The search covers 10 crystals of space group Cm that contain nitrogen, and ends when a candidate with a density of states near the Fermi level of 0.087 states/eV per atom, within 0.020 states/eV per atom, is found. Each LDA calculation is done in GPAW. Structural relaxation was carried out separately, with r2SCAN, before these values were calculated. The candidates are listed below with their mean atomic mass, which is already known.

```
candidate    mean atomic mass (u)
W3Mo2N5                        81
Al2Ga2PN3                      33
Al2Ga2SbN3                     45
Zr2Ta3NbN3                     96
Ga2InAsN2                      60
Ta2W3N5                        98
Zr2WMoN4                       65
Al2Ga2AsN3                     39
VW3MoC4N                       76
Zr2HfMoC2N2                    64
```

Candidates are picked using a trend seen in earlier results for crystals of space group Cm that contain nitrogen, where a higher mean atomic mass mostly goes with a higher density of states near the Fermi level.

First, Zr2WMoN4 is calculated: 0.320 states/eV per atom.

This is too high, so a crystal with a lower mean atomic mass is tried next: Al2Ga2AsN3, whose mean atomic mass is 39 u. It gives 0.076 states/eV per atom.

This is the crystal that matches 0.087 states/eV per atom, so the search finishes here.